The task was to find a crystal with a bulk modulus of 55 GPa, within 5 GPa, among 10 crystals that contain gold. Calculations used WC in SIESTA 5.4.2, one crystal after another. Earlier work had computed the volume per atom for all candidates. The values follow.

```
candidate	volume per atom (Å³)
AuPd (CsCl type)	15.9
BaAu2O2 (I4_1/amd)	18.6
AuSn (NiAs type)	23.0
Zn3Au (P-6m2)	14.8
AgAuSn3 (C2)	24.0
NiAu3 (Cu3Au type)	15.5
Y2AuO4 (I4/mmm)	13.4
CoNiAu2Sn4 (C2/m)	19.4
MgAuF3 (cubic perovskite)	12.2
Fe3Au (Cu3Au type)	13.0
```

Among crystals that contain gold, a larger volume per atom had mostly gone with a lower bulk modulus in earlier results. We used this to choose. A first calculation on CoNiAu2Sn4 gave a bulk modulus of 120 GPa. The result was above the target. We chose AgAuSn3, whose volume per atom was larger at 24.0 Å³. It gave 56 GPa. The crystal matched the target. We stopped here.